For KCl (CsCl type), the share of K replaced by Cs is varied until the calculated electronic permittivity equals 3.166 within 0.020. All runs use LDA in VASP. Calculations are available only at the following settings: 0, 33.3, 50, 83.3 and 100 %.

A first calculation at 0 % yields 2.829. The opening run was placed at the end of the range and returned a value below the target. This leaves candidate settings on one side only. The run at 50 % follows and yields 2.985. The previous step moved toward the target without reaching it. A run further on, at 83.3 %, yields 3.104. As the last step was in the right direction but too small, the setting is advanced to 100 %. The result is 3.155. This is within the tolerance of the target, and the search ends.